Crystals of two elements: finding a match for a target elastic constant C11

We're looking among 12 crystals of two elements for one with an elastic constant C11 of 570 GPa, to within 20 GPa. We work through them one by one, using PBE+SOC in the unnamed code.

For each candidate, the mean nearest-neighbour distance is already known from earlier calculations, as shown in the table.

| candidate | mean nearest-neighbour distance (Å) |
|---|---|
| TlBr (rock salt) | 3.376 |
| BaCa3 (Fm-3m) | 3.917 |
| NbC (rock salt) | 2.242 |
| TiC (rock salt) | 2.166 |
| BaSr3 (Fm-3m) | 4.183 |
| NbN (rock salt) | 2.211 |
| ScN (rock salt) | 2.256 |
| TlCl (rock salt) | 3.257 |
| CdSe (wurtzite) | 2.681 |
| HfN (rock salt) | 2.273 |
| HfC (rock salt) | 2.323 |
| TlI (rock salt) | 3.548 |

For crystals of two elements, a larger mean nearest-neighbour distance has mostly gone with a lower elastic constant C11 in earlier results, so that's a useful guide here.

First up is NbC: 660 GPa.

The value being too high, the search turns to CdSe, which has a larger mean nearest-neighbour distance (2.681 Å). Its calculated value is 65 GPa.

Fitting a straight line through the last two results, we'd want a mean nearest-neighbour distance of roughly 2.308 Å. HfC comes closest among the rest at 2.323 Å. It gives 501 GPa.

A straight line through the last two results puts the target at a mean nearest-neighbour distance of about 2.266 Å. The closest remaining candidate is HfN, at 2.273 Å, and it gives 576 GPa.

That matches the target of 570 GPa within the tolerance, so this crystal is the one we wanted.